**Searching crystals of space group P6_3/mmc for a target Young's modulus**

Among 10 crystals of space group P6_3/mmc, we look for one with a Young's modulus of 192 GPa within 10 GPa, calculating the Young's modulus with LDA in VASP for one candidate at a time.

The following table shows the formation energy of each candidate, taken from earlier calculations.

| candidate | formation energy (eV/atom) |
|---|---|
| MoS2 | -1.0937 |
| NaTaO2 | -2.6053 |
| Na2MgHg | -0.1600 |
| Na2MgZn | 0.0954 |
| MoSe2 | -0.7273 |
| InCuO2 | -1.3996 |
| ScN | -2.1653 |
| LiTaO2 | -2.7687 |
| SrAgAs | -0.8282 |
| ScInSe3 | -0.9469 |

Earlier results establish a rule that holds for crystals of space group P6_3/mmc: as the formation energy rises, the Young's modulus mostly falls. This rule steers the search.

1. Our first calculation, for SrAgAs, gives a Young's modulus of 95 GPa.
2. Since the result is too low, the next candidate has a lower formation energy. We choose ScN (-2.1653 eV/atom) and obtain 194 GPa.

With this value within the tolerance, the search has found its crystal after two runs.